### Locating the strain along [001] under uniaxial stress at which AlGa3O6 (Cm) attains a given transverse strain

Using SevenNet-0+D3(BJ) in SevenNet 0.13.0, we determined the strain along [001] under uniaxial stress required for the transverse strain of AlGa3O6 (Cm) to equal -0.7 % within 0.1 %. Runs are available at -2, -1, +1 and +2 % and at no other settings.

The search started at +1 %, where the value obtained was -0.3 %. The value obtained so far was too high. Since a crystal that is stretched in one direction usually shrinks across it, the next run used +2 %, which gave -0.7 %. With this value inside the tolerance, the search was concluded.